Among 14 crystals with the spinel structure, one with a minimum optical phonon frequency of 114.9 cm⁻¹ (tolerance 5.0 cm⁻¹) is sought. Candidates are calculated one after the other with PET-OMat-S in UPET. The table below gives the volume per atom of the candidates, as obtained in earlier calculations.

| candidate | volume per atom (Å³) |
|---|---|
| CaAl2S4 | 21.30 |
| Ga2FeO4 | 11.08 |
| Co2NiTe4 | 21.21 |
| Ni2AgTe4 | 24.63 |
| MgIn2O4 | 13.26 |
| ZnCo2Te4 | 23.67 |
| Al2NiO4 | 9.74 |
| AlRu2O4 | 10.74 |
| CrGa2O4 | 11.35 |
| Rb2WO4 | 20.90 |
| Mg2GeO4 | 10.38 |
| HfFe2O4 | 12.44 |
| ZnAl2S4 | 18.31 |
| Cr2CdS4 | 19.61 |

Earlier results for crystals with the spinel structure show that those with a larger volume per atom mostly have a lower minimum optical phonon frequency. This guides the choice of the next candidate. We start with Ni2AgTe4, which gives 59.5 cm⁻¹. To bring the value up, we go to a smaller volume per atom. The candidate ZnAl2S4, at 18.31 Å³, gives 114.2 cm⁻¹. This crystal therefore meets the requirement, which completes the search.